The search covers 13 crystals of space group I4/mcm, with a target maximum zone-centre phonon frequency without LO shift of 1057.16 cm⁻¹ and a tolerance of 60.00 cm⁻¹. The maximum zone-centre phonon frequency without LO shift of one candidate at a time is calculated with PBEsol in Quantum ESPRESSO 7.5.

The table below gives the known mean atomic mass of each candidate.

```json
[
  {"candidate": "KHCl2", "mean atomic mass (u)": 28},
  {"candidate": "Al2Cu", "mean atomic mass (u)": 39},
  {"candidate": "KIF4", "mean atomic mass (u)": 40},
  {"candidate": "KHBr2", "mean atomic mass (u)": 50},
  {"candidate": "KBrF4", "mean atomic mass (u)": 32},
  {"candidate": "Cd2Pd", "mean atomic mass (u)": 110},
  {"candidate": "InS", "mean atomic mass (u)": 73},
  {"candidate": "TlAgI2", "mean atomic mass (u)": 142},
  {"candidate": "NaGaS2", "mean atomic mass (u)": 39},
  {"candidate": "Sc2Fe", "mean atomic mass (u)": 49},
  {"candidate": "CsHF2", "mean atomic mass (u)": 43},
  {"candidate": "LiHF2", "mean atomic mass (u)": 11},
  {"candidate": "KHF2", "mean atomic mass (u)": 20}
]
```

The choice of candidates follows a trend seen in earlier results for crystals of space group I4/mcm, where a higher mean atomic mass mostly goes with a lower maximum zone-centre phonon frequency without LO shift.

1. First, Al2Cu is calculated. Its maximum zone-centre phonon frequency without LO shift is 327.84 cm⁻¹.
2. The result is too low. The next candidate, LiHF2, has a lower mean atomic mass (11 u) and gives 1799.90 cm⁻¹.
3. A linear estimate based on the last two results points to a mean atomic mass of about 25 u, and KHCl2, the nearest remaining candidate at 28 u, yields 1046.00 cm⁻¹.

This matches the target within the tolerance, so this crystal is the one sought.